The biaxial strain in the (0001) plane at which ZrHfTeSe3 (P3m1) reaches a desired density

At which biaxial strain in the (0001) plane does the density of ZrHfTeSe3 (P3m1) reach 6.697 g/cm³, within 0.008 g/cm³? Calculations with r2SCAN+D3(BJ) in GPAW answer this. Each candidate setting must come from this list: -1.5, -1, -0.5 and 0 %.

Starting at 0 %, we get 6.602 g/cm³. The value so far is too low. Since stretching a crystal usually lowers its density, the next run moves to -0.5 %, which gives 6.650 g/cm³. Drawing a straight line through the two latest points puts the target near -0.99 %. At -1 %, the nearest setting we can use, the value is 6.702 g/cm³. This one is within the tolerance, and the search finishes.